The goal is a density of 11.348 g/cm³ for PdPt3Si3Ge (Pm), within 0.008 g/cm³, by adjusting the biaxial strain in the (010) plane. The runs below were done with r2SCAN in VASP. Of all the settings one might want, only -0.5, 0, +0.5 and +1 % can actually be computed.

I started at 0 %, which gives 11.450 g/cm³. Here it helps to recall that stretching a crystal usually lowers its density. The value is currently too high, so the next run uses +1 % and gives 11.348 g/cm³. That counts as a match for the target, and the search is finished after two runs.